Searching films that contain aluminium for a given band gap

Here we have 13 films that contain aluminium, and we want the one whose band gap is 3.25 eV, within 0.10 eV. We'll compute band gap candidate by candidate with PBEsol in VASP.

For each candidate, the mean nearest-neighbour distance is already known from earlier calculations, as shown in the table.

| candidate | crystal structure | film | mean nearest-neighbour distance (Å) |
|---|---|---|---|
| AlAg3(100) | I4/mmm | 8.0 Å | 2.743 |
| AlInB2Sb4(010) | Cm | 4.0 Å | 2.330 |
| AlGaInAs3(100) | Imm2 | 4.1 Å | 2.439 |
| Al2GaAs2P(100) | Imm2 | 5.9 Å | 2.399 |
| LaYAl4Ge4(11-20) | – | 8 Å, Y at the surface | 2.628 |
| Y2Al3BiAs(001) | – | 14 Å, Bi at the surface | 2.797 |
| AlCoCu(110) | half-Heusler | 3.9 Å | 2.359 |
| AlGa2N3(11-20) | P3m1 | 7.9 Å | 1.871 |
| TaAlO4(001) | C2/m | 6.2 Å | 1.867 |
| ZrAlNi(10-10) | P-62m | 17.8 Å | 2.538 |
| AlGa2In2P5(010) | Imm2 | 7.9 Å | 2.381 |
| AlGaO3(100) | C2/m | 17.7 Å | 1.809 |
| Al3CoNiCu(010) | Amm2 | 6.1 Å | 2.447 |

In films that contain aluminium, the trend from earlier results is that the band gap is mostly smaller where the mean nearest-neighbour distance is larger. We'll let that guide the choice.

We start with AlCoCu(110), and its band gap comes out at 0.00 eV. Too low. Next is AlGaO3(100), whose mean nearest-neighbour distance is smaller at 1.809 Å, and it gives 3.23 eV. So this is the crystal we were looking for.